Finding the pressure that gives CS2 (Cmce) the volume per atom we want

For CS2 (Cmce), we look for the pressure that brings the volume per atom to 22.4 Å³, within 0.5 Å³. Each run uses HSE06+D3 in VASP 6.6.1. We can only run calculations at 0, 1.5, 3 and 6 GPa, so those are the settings we have to work with.

We start at 0 GPa and get 29.5 Å³. Right now we are too high. Here the physics helps: pressure lowers the volume per atom. That points us to 3 GPa, which gives 21.5 Å³. With the target trapped between 0 GPa and 3 GPa, we run 1.5 GPa next, which gives 23.8 Å³. We end up stuck between 1.5 GPa and 3 GPa. They are neighbours, and 22.4 Å³ lies between their results, yet neither is within the tolerance. 3 GPa comes closest with 21.5 Å³. A straight line between the two puts the target at roughly 2.4 GPa.

The table below lists every run from above, in the order we ran them.

| pressure (GPa) | volume per atom (Å³) |
|---|---|
| 0 | 29.5 |
| 3 | 21.5 |
| 1.5 | 23.8 |